Target: a maximum atomic spin moment of 4.00 μB ± 0.08 μB. Candidates: 13 crystals that contain iron. Method: PBEsol, CP2K 2026.2, one candidate per run. Structural relaxation preceded these calculations and was done with PBE.

The density of states near the Fermi level of each candidate is known from earlier calculations and is listed below.

```
candidate    structure  DOS within 0.2 eV of the Fermi level (states/eV per atom)
Fe2PCl           P-4m2                                                      0.811
MnFeNiPd          Pmmm                                                      0.966
Sr2FeOsO6       P4/mmm                                                      0.431
MnFeO2        I4_1/amd                                                      0.586
Fe5Ni3            Cmmm                                                      0.776
Fe5Mo3           Im-3m                                                      1.032
La2AlFeSe6      P4/mmm                                                      0.995
MnFe4Co3Pt2         Pm                                                      0.583
Fe2Ni            P-3m1                                                      1.189
MnAlFeSb          P2_1                                                      0.827
MgFeO2          P4/mmm                                                      0.407
Fe5Pt3            Cmmm                                                      0.891
MnFe2Pt3        P4/mmm                                                      0.660
```

The choice is guided by earlier results for crystals that contain iron: in most of them, a higher density of states near the Fermi level is accompanied by a smaller maximum atomic spin moment.

Candidate 1: Fe5Pt3. Result: 2.97 μB. Since the value lies below the target, MnFe2Pt3 is chosen for its lower density of states near the Fermi level of 0.660 states/eV per atom. Its result is 4.01 μB. This crystal is therefore the one sought, and no further candidates are examined.